Screening crystals that contain zirconium by Debye temperature

Which of 16 crystals that contain zirconium has a Debye temperature of 349 K, within 20 K? Candidates are calculated one at a time, using HSE06 in the unnamed code. Below, each candidate appears with its known mean atomic mass.

| candidate | structure | mean atomic mass (u) |
|---|---|---|
| ZrTaC2 | R-3m | 74 |
| Zr3Al3Cu2Pd | P-62m | 65 |
| ZrTiC2 | P-3m1 | 41 |
| ZrTaCo4Si4 | Cmmm | 62 |
| ZrCo2Si2 | I4/mmm | 53 |
| ZrTiNi2Ge2 | P-4m2 | 67 |
| Zr2TeSe | Amm2 | 97 |
| ZrC | rock salt | 52 |
| Zr3Al3Cu2Pt | P-62m | 75 |
| ZrTiCu | P4/nmm | 68 |
| Zr3WSi2 | Fmm2 | 86 |
| Zr3HfCN3 | Pm-3m | 63 |
| Zr3C2N | I4/mmm | 52 |
| Zr3Al3Cu2Rh | P-62m | 65 |
| Sr2ZrPdO6 | Fm-3m | 47 |
| ZrNiGe | half-Heusler | 74 |

Among crystals that contain zirconium, a higher mean atomic mass mostly goes with a lower Debye temperature. Earlier results show this. The choice of candidate follows it.

The first candidate is ZrNiGe. Its Debye temperature comes out at 453 K.

The result is too high. Next is Zr3WSi2, with a higher mean atomic mass (86 u). It gives 485 K.

The rule of thumb fails for Zr3WSi2. The result moved away from the target. The mean atomic mass is only a partial guide. Since the result is above the target, we turn to a crystal with a higher mean atomic mass, namely Zr2TeSe (97 u). It gives 365 K.

This is the crystal sought. The search ends.